Among 10 crystals of two elements, one with a density of 5.8 g/cm³, within 0.2 g/cm³, was sought. Each candidate was calculated in turn with PBE+D3 in CP2K.

The table below lists the known mean atomic mass of each candidate.

```
candidate           mean atomic mass (u)
Al5In (P2/m)                        41.6
InAg2 (Pmm2)                       110.2
SeO2 (Pmc2_1)                       37.0
SiC (rock salt)                     20.0
LuIn3 (Cu3Au type)                 129.9
BP (NiAs type)                      20.9
GeTe2 (P4_2/nmc)                   109.3
AlH3 (Fd-3m)                         7.5
BaSe (rock salt)                   108.2
In2O3 (R3m)                         55.5
```

Among crystals of two elements, earlier results had shown that the density was mostly higher where the mean atomic mass was higher. The candidates were picked with this in mind.

For BaSe, the first candidate, the density came out as 4.9 g/cm³. The value was below the target. A higher mean atomic mass was needed, and LuIn3, at 129.9 u, gave 9.0 g/cm³. A straight line through the last two results put the target at a mean atomic mass of about 113.0 u. Of the candidates left, InAg2 came nearest, at 110.2 u, and gave 9.4 g/cm³. With InAg2, the result moved away from the target despite its mean atomic mass. The rule of thumb did not hold here, and the search went on. Being too high, the result pointed to a lower mean atomic mass. GeTe2 (109.3 u) was calculated next and gave 5.7 g/cm³. This one fell within the tolerance and was taken as the result of the search for 5.8 g/cm³.